## Locating the pressure at which Si3Ge5 (P3m1) attains a given lattice parameter a

At which pressure does the lattice parameter a of Si3Ge5 (P3m1) come to 3.882 Å, within 0.004 Å? This was determined from Tersoff calculations performed in LAMMPS 22 Jul 2025. Runs are available at 0, 2, 4 and 6 GPa and at no other settings.

The first run was performed at 0 GPa and gave 3.940 Å. The current result was too high, and given that pressure usually shortens the lattice parameters, the appropriate next setting was 2 GPa. This run returned 3.910 Å. A straight line through the last two points reaches the target at about 3.9 GPa. The nearest available setting is 4 GPa, which gave 3.883 Å. The result is within the tolerance, and no further runs were needed. In total the search took three runs.